Which of 11 boron-doped crystals that contain nitrogen had a substitution energy of 2.796 eV, within 0.100 eV? We calculated one candidate after another with MACE-MPA-0 in MACE 0.3.16.

Values of change in volume per atom for all candidates were already available from earlier calculations:

```
candidate	crystal structure	defect	change in volume (%)
Ta4CN	P-3m1	B-doped, cell of 24 atoms	0.78
Zr2NbN3	P-3m1	B-doped, cell of 24 atoms	1.00
CaCN2	R-3m	B-doped, cell of 32 atoms	0.26
Si3Ge3N8	C2	B-doped, cell of 28 atoms	-3.01
Hf5C2N3	C2/m	B-doped, cell of 30 atoms	1.22
ZrHf3C2N2	P4mm	B-doped, cell of 32 atoms	0.83
Y4HfN5	I4/m	B-doped, cell of 30 atoms	1.64
TaCr3CN3	P3m1	B-doped, cell of 32 atoms	-0.02
Sr3MnN3	P6_3/m	B-doped, cell of 28 atoms	1.82
Zr4Al2CN	P-3m1	B-doped, cell of 32 atoms	0.78
ZrHfN2	Pm	B-doped, cell of 24 atoms	1.08
```

The choice was guided by earlier results for boron-doped crystals that contain nitrogen: a larger change in volume per atom mostly went with a higher substitution energy.

The search began with B-doped Ta4CN, at 0.916 eV. Since the result was too low, we chose B-doped Y4HfN5, with a larger change in volume per atom of 1.64 %. It gave 4.016 eV. The linear estimate pointed to a change in volume per atom of about 1.30 %. Among the remaining candidates, B-doped Hf5C2N3 was nearest with 1.22 %, and it gave 2.775 eV. This was the crystal being looked for, and the search ended there.